### On the dependence of the density of CoGe (R-3m) on biaxial strain in the (11-20) plane

The question taken up next concerns CoGe (R-3m): which biaxial strain in the (11-20) plane gives it a density of 8.89 g/cm³, to within 0.01 g/cm³? It is settled by calculations with PBEsol in GPAW. Calculations are available at -0.5, 0, +0.5 and +1 % and at no other settings.

At 0 %, the starting point, the result is 8.86 g/cm³. With the current result too low, the next step follows from the fact that stretching a crystal usually lowers its density. That step is -0.5 %, and its value is 8.89 g/cm³. The target of 8.89 g/cm³ is thereby met within the tolerance, after two runs in all.